### Selecting from crystals that contain phosphorus by minimum direct gap

Among 10 crystals that contain phosphorus, one with a minimum direct gap of 2.052 eV, within 0.040 eV, is sought. The minimum direct gap is obtained with G0W0@PBE in VASP, one candidate per run. Geometries come from a prior relaxation with LDA.

The following table gives the known mean atomic mass of each candidate.

| candidate | mean atomic mass (u) |
|---|---|
| InP (wurtzite) | 73 |
| Ga2AsP (P-4m2) | 61 |
| AlGa3P4 (P-43m) | 45 |
| Ga2AsP (Pmn2_1) | 61 |
| GaAlP2 (P-4m2) | 40 |
| Ga4AsP3 (Pmm2) | 56 |
| Al2AsP (R3m) | 40 |
| Ga3AsP2 (I-4m2) | 58 |
| Al3As2P (I-4m2) | 44 |
| Al3AsP2 (I-4m2) | 36 |

The candidates are crystals that contain phosphorus. For such crystals that contain phosphorus, earlier results link a higher mean atomic mass with a smaller minimum direct gap in most cases. The choice relies on this link.

The first calculation, for Al3As2P, yields a minimum direct gap of 2.483 eV. Since the value is above the target, a crystal with a higher mean atomic mass is chosen next. This is Ga4AsP3 (56 u), which gives 1.931 eV. The value falls short of the target, so the search moves to a lower mean atomic mass. AlGa3P4, at 45 u, gives 2.071 eV. With this result the target of 2.052 eV is met, and the search stops after three runs.